This section searches 12 crystals of four elements for a formation energy of -0.4537 eV/atom, with a tolerance of 0.0900 eV/atom. The formation energy is calculated for each candidate in turn, with LDA in CP2K.

Earlier calculations provide the volume per atom for all candidates, shown in the table.

| candidate | structure | volume per atom (Å³) |
|---|---|---|
| MgGeAsP | I2_12_12_1 | 22.7 |
| AlGe2SbSe5 | P3m1 | 22.1 |
| ZnCd4Se2S3 | Imm2 | 24.3 |
| Y2ScInN4 | Pmmm | 12.9 |
| La2ZrZnO6 | R-3 | 12.8 |
| InGe2SbTe5 | P-3m1 | 28.3 |
| ZrTiGe2O6 | P4mm | 12.5 |
| SiGeSn6O16 | Pmmm | 10.9 |
| Al2GaInP4 | Cm | 21.1 |
| Hg4TeSeS2 | P3m1 | 27.8 |
| SnPbCS | P3m1 | 22.8 |
| CdBiClO2 | P2_1/m | 18.1 |

Earlier results for crystals of four elements show that those with a larger volume per atom mostly have a higher formation energy. This guides the choice of the next candidate.

The calculation for SnPbCS, the first candidate, gives 0.5087 eV/atom.

Since the value is too high, the search turns to a smaller volume per atom, choosing Al2GaInP4 (21.1 Å³). It gives -0.4597 eV/atom.

With this result the target is met, and the search among the crystals is complete.